The question addressed here is what share of Cd replaced by Zn gives CdS (zinc blende) a density of 4.589 g/cm³, to within 0.030 g/cm³. Each step is a calculation with PET-OMat-S, carried out in UPET. The available settings are limited to 0, 25, 50, 75 and 100 %.

A first calculation at 50 % returns 4.362 g/cm³. The result is under the target, but one run alone gives no direction. At 25 %, the value is 4.490 g/cm³.

From a linear estimate the target should lie at roughly 6 %. The run is made at 0 %, the closest available setting, and returns 4.587 g/cm³. The result at 0 %, 4.587 g/cm³, is within tolerance. In total, three runs were needed.